Biaxial strain in the (0001) plane and the density of KAgBr2 (P-3m1)

For KAgBr2 (P-3m1), the biaxial strain in the (0001) plane is sought that gives a density of 4.822 g/cm³ to within 0.008 g/cm³. Each setting is evaluated with LDA in CP2K 2026.2. Because the runs were restricted to -1.5, -0.75, 0, +0.75 and +1.5 %, intermediate settings are not considered here.

At +0.75 %, the initial calculation yields 4.706 g/cm³. It is known that stretching a crystal usually lowers its density. With the current value too low, the search therefore continues at -0.75 %, where the result is 4.783 g/cm³.

From a straight line through the latest two points, the target is expected at about -1.51 %. The next run therefore uses -1.5 %, the closest available setting, and yields 4.821 g/cm³. With this value inside the tolerance, no further runs are needed.